Target: a mean nearest-neighbour distance of 2.1755 Å for Sc4AlN5 (C2/m), within 0.0020 Å. Variable: biaxial strain in the (010) plane. Method: PBE in VASP. The calculations can be done at -2, -1, 0, +1 and +2 % and at no other setting.

The search begins at -2 %, with a result of 2.1564 Å.

Because stretching a crystal usually moves its atoms apart and the current value is too low, the next setting to try is 0 %. This yields 2.1896 Å.

The last two runs define a straight line. It hits the target near -0.8 %. The run at -1 %, the nearest setting, gives 2.1747 Å.

That meets the tolerance, and the search stops after three runs.